The target is a volume per atom of 11.679 Å³ for TiMoN (I-4m2), with a tolerance of 0.010 Å³, and the setting to be varied is the strain along [001] under uniaxial stress. The calculations are done with PBEsol in VASP 6.6.1. It should be kept in mind that the runs are restricted to the settings -1, 0, +1 and +2 %.

The first calculation, at 0 %, gives 11.706 Å³. So far the value is too high. Since stretching a crystal usually gives it more volume, the next setting should lie on the side that corrects this, and -1 % was chosen. It gave 11.647 Å³. No available setting meets the target. The neighbouring settings -1 % and 0 % give results on either side of 11.679 Å³, but both lie outside the tolerance. Of the two, 0 % comes closer, with 11.706 Å³, and a linear interpolation between them places the target at about -0.5 %.